The task is to find, among 11 crystals of three elements, a crystal with a volume per atom of 12.74 Å³, within 0.70 Å³. Candidates are calculated one at a time with r2SCAN in the unnamed code. The candidates and their known mean atomic mass are as follows.

```
candidate         mean atomic mass (u)
BaHgSe2 (R-3m)                     124
Ga7Sb6P (R3m)                       89
Ni3PdSi8 (Pm-3m)                    42
GaIn3N4 (Pm)                        59
Cs2GeF6 (Fm-3m)                     50
Y3Sc4N7 (R-3m)                      39
Ce3ZrO8 (P4/mmm)                    53
Al6CuW (P4/mmm)                     51
LuHO2 (Pmn2_1)                      52
Al3InO6 (R3)                        29
Sr2SnO4 (Cmce)                      51
```

Among crystals of three elements, those with a higher mean atomic mass have mostly had a larger volume per atom in earlier results, and the search uses this as a guide.

The calculation for Ni3PdSi8, chosen first, gives a volume per atom of 13.80 Å³.

This is above the target, so the next candidate has a lower mean atomic mass: Y3Sc4N7, with a mean atomic mass of 39 u. It gives 12.77 Å³.

This lies inside the tolerance, which identifies this crystal as the one sought.